Which biaxial strain in the (0001) plane yields a mean nearest-neighbour distance of 2.152 Å (within 0.001 Å) for Ti2NbN3 (P-3m1)? We answer with PET-OMat-S calculations in UPET 0.3.1. Only 0, +0.8, +1.6 and +2.4 % are available as settings for the runs.

At 0 %, the first calculation yields 2.141 Å. The current result is too low. We use the fact that stretching a crystal usually moves its atoms apart and choose +1.6 % as the next setting. This run gives 2.152 Å. This matches the target 2.152 Å within the tolerance, so no further run is needed. The search uses two runs.